At what strain along [0001] under uniaxial stress does the transverse strain of Li8PbO6 (R-3) reach 0.21 %, within 0.04 %? Calculations with PBEsol in VASP 6.6.1 are used to answer this. The available runs are limited to the settings -1.6, -0.8, +0.8 and +1.6 %.

The first calculation, at +1.6 %, yields -0.35 %. The search has so far produced a value that is too low. Because a crystal that is stretched in one direction usually shrinks across it, it proceeds to -0.8 %, where the result is 0.19 %. The result meets the target within the tolerance, and the search stops here, after two runs.